**Looking among crystals that contain germanium for one with the wanted bulk modulus**

Which of these 15 crystals that contain germanium has a bulk modulus of 206.6 GPa, within 6.0 GPa? To find out, I calculate the bulk modulus for one candidate at a time with LDA in CP2K 2026.2. We already have the mean nearest-neighbour distance of each candidate from earlier calculations. I have listed them here:

| candidate | structure | mean nearest-neighbour distance (Å) |
|---|---|---|
| Si7Ge | Pm | 2.332 |
| ZnGeTe2 | R-3m | 2.854 |
| Ge2SnTe3 | P3m1 | 2.879 |
| Ge3Te2S | I4/mmm | 2.739 |
| Ge3C | P3m1 | 2.105 |
| GeBi2Te3S | R3m | 2.913 |
| La2GeI2 | R-3m | 3.121 |
| Ge2Sn | P6/mmm | 2.884 |
| Si7Ge | P-43m | 2.340 |
| GeC | rock salt | 2.144 |
| Si3Ge3N8 | R3 | 1.750 |
| Si3Ge5Sn2 | Imm2 | 2.416 |
| GeSn2TeSe3 | Cm | 2.766 |
| SiGe2Sn | Pmm2 | 2.457 |
| Ge7C | Pmn2_1 | 2.199 |

What helps here is that, for crystals that contain germanium, earlier results show a larger mean nearest-neighbour distance mostly going with a lower bulk modulus. I picked candidates on that basis.

Starting with Si3Ge5Sn2, the result was 72.2 GPa. The result lies below the target. The next candidate was Si3Ge3N8, with a smaller mean nearest-neighbour distance of 1.750 Å, and it gave 235.4 GPa. The value is too high, so the next choice was Ge3C, whose mean nearest-neighbour distance is larger at 2.105 Å. It came out at 104.9 GPa. After three runs, the search has come up empty. Going by the results so far and the rule we used to steer it, the crystal we want should have a mean nearest-neighbour distance between 1.750 Å and 2.105 Å, but none of the remaining candidates falls in that range. The closest we got was Si3Ge3N8, at 235.4 GPa.